## Crystals that contain vanadium screened for a given formation energy

The question was which of 12 crystals that contain vanadium would give a formation energy of -0.285 eV/atom, with a tolerance of 0.040 eV/atom. Candidates were calculated one after the other with PBE+D3(BJ) in VASP 6.6.1. Before the search began, we collected the mean nearest-neighbour distance of each candidate from earlier calculations, as shown in the table.

| candidate | structure | mean nearest-neighbour distance (Å) |
|---|---|---|
| VInN2Cl2 | Cm | 2.066 |
| HfVS4 | P2/m | 2.411 |
| VSBrCl | Imm2 | 2.351 |
| VPtTe4 | P2/m | 2.694 |
| VMoS4 | Pmma | 2.350 |
| VInSe2S2 | P-6m2 | 2.563 |
| VMoTe2S2 | P3m1 | 2.485 |
| VSn2Se3S3 | P3m1 | 2.572 |
| VSbP2Br2 | P-6m2 | 2.641 |
| TiVS4 | P-3m1 | 2.373 |
| ScVAs2Br2 | Pm | 2.506 |
| HfVSe4 | C2/m | 2.551 |

Previous results for crystals that contain vanadium pointed to a higher formation energy in those with a larger mean nearest-neighbour distance, and this served as the guide for the search.

The search began with HfVSe4. Its formation energy was calculated as -0.952 eV/atom. The result was below the target, and we moved to a larger mean nearest-neighbour distance with VPtTe4 (2.694 Å), which gave -0.270 eV/atom. This crystal met the requirement, and no further candidates were checked.